Calculations with PBEsol in VASP determine the biaxial strain in the (001) plane at which the volume per atom of V2AuSbO7 (C2) comes to 15.088 Å³, within 0.050 Å³. Runs are available only at -1.5, 0, +1.5 and +3 %.

The search starts at 0 %, which gives 14.781 Å³. It is known that stretching a crystal usually gives it more volume. The value so far being too low, +3 % was chosen next and gave 15.446 Å³. A linear estimate points to roughly +1.4 %, so the next run is at the nearest setting, +1.5 %. It gives 15.109 Å³. This lies within the tolerance of the target, so the search ends.